This section describes a search among 10 crystals of three elements for a band gap of 0.9 eV, within a tolerance of 0.2 eV. Each candidate was calculated in turn with PBEsol as implemented in GPAW. The geometries entering these calculations come from a prior relaxation with PBE.

The following table gives the known mean atomic mass of each candidate.

| candidate | structure | mean atomic mass (u) |
|---|---|---|
| TiSiO4 | P-42_1m | 23.3 |
| CdPbSe2 | P3m1 | 119.4 |
| HgAsSe2 | R-3m | 108.4 |
| AlIn3As4 | Amm2 | 83.9 |
| Ti2NbN3 | P-3m1 | 38.4 |
| Na2OsSe4 | P-62m | 78.9 |
| SiCO4 | R-3m | 17.3 |
| Zn3Te2Se | P-3m1 | 88.4 |
| MgPb2F6 | P-3m1 | 61.4 |
| Zr2HfO6 | P-3m1 | 50.8 |

The choice is guided by earlier results for crystals of three elements: those with a higher mean atomic mass mostly have a smaller band gap. A first calculation for MgPb2F6 gives 4.4 eV. Too high a value calls for a higher mean atomic mass. The next candidate is CdPbSe2, at 119.4 u, and it gives 0.9 eV. This crystal is the one we were looking for, and the search ends here.